The task: among 8 crystals of space group P-4m2 that contain carbon, find one whose heat capacity at 300 K is 19 J/(K·mol of atoms), within 1 J/(K·mol of atoms). We run PET-OMAD-S in UPET for one crystal at a time.

From earlier calculations, each candidate has a known volume per atom. The table collects them.

| candidate | volume per atom (Å³) |
|---|---|
| Ge3C | 16.796 |
| TaSiC2 | 12.173 |
| TiSiC2 | 11.649 |
| GeSiC2 | 11.092 |
| NbSiC2 | 12.169 |
| SiGe2C | 16.272 |
| SiSnC2 | 12.882 |
| Si7C | 17.240 |

We can lean on earlier results for crystals of space group P-4m2 that contain carbon. In those, crystals with a larger volume per atom mostly had a higher heat capacity at 300 K. The choice follows this trend.

The first candidate is TaSiC2. Its heat capacity at 300 K comes out as 17 J/(K·mol of atoms). That is too low. So next we pick a crystal with a larger volume per atom: SiGe2C, at 16.272 Å³. It gives 20 J/(K·mol of atoms). So the search ends here, after two runs. This is the crystal we wanted.